My question here is which of 10 crystals that contain titanium reaches a band gap of 1.72 eV, with a tolerance of 0.09 eV. I answered it by calculating candidates one after another with optB88-vdW in CP2K. From earlier calculations, the mean nearest-neighbour distance of each candidate is already known. I list these values in the following table.

| candidate | structure | mean nearest-neighbour distance (Å) |
|---|---|---|
| HfTi3O8 | C222 | 1.9514 |
| Ba2TiO4 | I4/mmm | 2.2329 |
| HfTiBr2N2 | P2_1/m | 2.2447 |
| SrCaTi2O6 | I-42m | 2.0792 |
| BaSrTi2O6 | Fm-3m | 2.1571 |
| ZrTiSi2 | Pmmn | 2.6299 |
| TiTaVWC2 | Pm | 2.1005 |
| Ti2AlCu | Cmmm | 2.6880 |
| Ti2Mo2Si5Ge3 | Amm2 | 2.6547 |
| HfTi2GeO8 | P3 | 1.7996 |

Earlier results for crystals that contain titanium show that those with a larger mean nearest-neighbour distance mostly have a smaller band gap. I use this to guide the choice of the next candidate.

A first calculation, for Ti2AlCu, gives 0.00 eV.

This is too low, so I turned to a crystal with a smaller mean nearest-neighbour distance: HfTiBr2N2, whose mean nearest-neighbour distance is 2.2447 Å. It gives 1.22 eV.

From the last two results, a linear estimate gives a mean nearest-neighbour distance of about 2.0630 Å for the target. The candidate left with the closest mean nearest-neighbour distance is SrCaTi2O6 (2.0792 Å), and it gives 2.14 eV.

A straight line through the last two results puts the target at a mean nearest-neighbour distance of about 2.1548 Å. Of the remaining candidates, BaSrTi2O6 comes nearest, at 2.1571 Å, and it gives 1.73 eV.

The search is over: this is the crystal that meets the target of 1.72 eV.